**Tuning the density of Si4SnC5 (I-4m2) by biaxial strain in the (001) plane**

The question is which biaxial strain in the (001) plane brings the density of Si4SnC5 (I-4m2) to 4.117 g/cm³, within 0.008 g/cm³. Each run uses PBE in Quantum ESPRESSO 7.5. Available settings for runs: -1.5, -0.75, 0, +0.75 and +1.5 %, and none in between.

The search starts at 0 % and gets 4.191 g/cm³. So far the result is too high, and stretching a crystal usually lowers its density. The search therefore moves to +1.5 %: 4.113 g/cm³. This is within tolerance of the target, 4.117 g/cm³, and the search ends after two runs. Interpolating between runs puts exactly 4.117 g/cm³ at about +1.423 %.